A target volume per atom of 9.57 Å³, with a tolerance of 0.02 Å³, is set for ZrSi4GeN8 (R3m). The required biaxial strain in the (11-20) plane is located by calculations with PBE in VASP. The available settings are limited to -1, 0, +1 and +2 %.

At +1 %, a value of 9.87 Å³ is obtained in the first run. Because stretching a crystal usually gives it more volume, and the value so far is too high, the search was moved to −1 %. A value of 9.58 Å³ was found. The tolerance is met, and the search is concluded after two runs.